**The volume per atom of LuYF6 (Fm-3m) as a function of share of F replaced by Cl**

Calculations with PBEsol in CP2K were used to determine the share of F replaced by Cl for which LuYF6 (Fm-3m) reaches a volume per atom of 34.74 Å³, within 0.70 Å³. Calculations are available only at 0, 33.3, 50, 83.3 and 100 %, so the answer is limited to these settings.

The search began at 0 %, where the value is 19.90 Å³.
With the first run at an extreme setting giving too low a value, there was only one way to go, and 33.3 % was run next, giving 23.88 Å³.
The change was in the right direction but too small, and the next run, at 50 %, goes further. It gives 26.11 Å³.
That step went the right way but not far enough, so we moved further to 83.3 %, which gives 31.42 Å³.
Since the value moved toward the target without reaching it, we went on to 100 %, which yields 34.42 Å³.
This lies within the tolerance around the target of 34.74 Å³, so the search ends after five runs.